The question is which of 15 crystals that contain nitrogen reaches a minimum direct gap of 2.900 eV, with a tolerance of 0.200 eV. revPBE calculations in GPAW test one candidate at a time. The crystal structures were relaxed beforehand with PBE. The table gives the mean atomic mass, already known, for every candidate.

```
candidate          mean atomic mass (u)
Sc2AlGaN4 (P2/m)                   30.3
Si2GeN4 (P2_1/m)                   26.4
ScAlInN3 (P3m1)                    38.1
Al2GaInN4 (P3m1)                   36.8
Y3AlIn2N6 (P4mm)                   50.6
ScAlN2O8 (C2)                      19.0
V3B3N8 (Pm)                        21.2
Si3N4 (P31c)                       20.0
ScAl2GaN4 (P3m1)                   28.1
Mg2SiSnN4 (I-4)                    31.4
BN (wurtzite)                      12.4
Sc2In3BN6 (Cm)                     44.1
YAlInN3 (P3m1)                     45.5
Sc2BiN3 (Immm)                     56.8
GaAlN2 (I4_1/amd)                  31.2
```

Earlier results for crystals that contain nitrogen link mean atomic mass and minimum direct gap: where the mean atomic mass is higher, the minimum direct gap is mostly smaller. This rule guides the search. The first calculation, for Sc2BiN3, gives 1.141 eV. The result is too low. Next is Sc2In3BN6, whose mean atomic mass is lower at 44.1 u, and it gives 1.034 eV. The result for Sc2In3BN6 moved away from the target, against the rule of thumb, so mean atomic mass is not all that counts. The search goes on. Since the value is too low, Mg2SiSnN4 follows, with its lower mean atomic mass of 31.4 u. The result is 2.364 eV. A straight line through the last two results puts the target at a mean atomic mass of about 26.3 u. Of those left, Si2GeN4 comes nearest (26.4 u), and it gives 3.699 eV. Linear estimate from the last two results: a mean atomic mass of about 29.4 u. The closest remaining candidate is Sc2AlGaN4, at 30.3 u, giving 1.166 eV. By a straight line through the last two results, the target lies at a mean atomic mass of roughly 27.6 u. Next is ScAl2GaN4 (28.1 u), with a result of 2.861 eV. It is therefore the crystal that was sought, and no further candidates need checking.